# Which biaxial strain in the (010) plane gives the wanted band gap for Si2N2O (Cmc2_1)

The band gap of Si2N2O (Cmc2_1) should come to 5.61 eV, within 0.03 eV. I search over the biaxial strain in the (010) plane, with PBEsol in GPAW with local orbitals. The available settings are -3.6, -2.4, -1.2 and 0 %, and nothing in between.

The first run, at 0 %, gives 5.12 eV. Since the first run sat at an extreme setting and gave too low a value, only one direction is left to search. The next run used −2.4 %. It gave 5.51 eV. The last step went the right way, only not far enough. At −3.6 % the result is 5.68 eV. No setting meets the tolerance. The target lies between the results of −3.6 % and −2.4 %, but neither is close enough. The closer one is −3.6 %, with 5.68 eV. A straight line between the two results reaches 5.61 eV at about −3.1 %.